Searching crystals of the NiAs type that contain lead for a chosen density of states near the Fermi level

Here the target is a density of states near the Fermi level of 0.56 states/eV per atom, within 0.01 states/eV per atom. There are 8 crystals of the NiAs type that contain lead to choose from. We work through them one at a time with r2SCAN in the unnamed code. Earlier calculations give the mean nearest-neighbour distance of each candidate. They are listed below.

| candidate | mean nearest-neighbour distance (Å) |
|---|---|
| IrPb | 2.78 |
| AuPb | 2.91 |
| SnPb | 3.17 |
| RhPb | 2.75 |
| SiPb | 2.94 |
| GePb | 3.00 |
| PdPb | 2.81 |
| PtPb | 2.80 |

In crystals of the NiAs type that contain lead, mean nearest-neighbour distance and density of states near the Fermi level mostly move together. Those with a larger mean nearest-neighbour distance tend to have a higher density of states near the Fermi level. We choose with this in mind. The first candidate is IrPb. Its density of states near the Fermi level comes out at 0.44 states/eV per atom. A larger mean nearest-neighbour distance should bring the value up. So we try GePb, at 3.00 Å. The result is 0.56 states/eV per atom. That matches 0.56 states/eV per atom. The search ends after two runs.